**The biaxial strain in the (0001) plane at which Pb4SeS3 (R-3m) reaches a target mean nearest-neighbour distance**

At which biaxial strain in the (0001) plane does the mean nearest-neighbour distance of Pb4SeS3 (R-3m) come to 2.9920 Å, within 0.0010 Å? Calculations with PET-OMat-S in UPET 0.3.1 are used to answer this. Calculations are available only at the following settings: -3, -2, -1 and 0 %.

Starting at 0 %, the result is 3.0188 Å.
As the result to date is too high, and because stretching a crystal usually moves its atoms apart, the search moves to -2 %. This gives 3.0010 Å.
Drawing a straight line through the last two results gives about -3.0 % for the target. The run is made at -3 %, the nearest available setting, and yields 2.9923 Å.
This meets the target: at -3 % the value is 2.9923 Å.